### On the strain along [001] under uniaxial stress required for a given volume per atom of Zr2Ti3N5 (C2/m)

Calculations with SevenNet-l3i5, performed in SevenNet 0.13.0, are used to determine the strain along [001] under uniaxial stress at which Zr2Ti3N5 (C2/m) attains a volume per atom of 10.67 Å³, to within 0.01 Å³. The set of settings at which calculations were possible is limited to -2.4, -1.2, 0, +1.2 and +2.4 %.

At 0 %, the initial run yields 10.73 Å³. Given that the present result is too high, and given that stretching a crystal usually gives it more volume, the appropriate next setting is −2.4 %. It gives 10.62 Å³. On a linear estimate from the last two points, the target should be reached at roughly −1.3 %. At −1.2 %, the nearest setting available, the calculation gives 10.67 Å³. With this result inside the tolerance, the search is complete after three runs.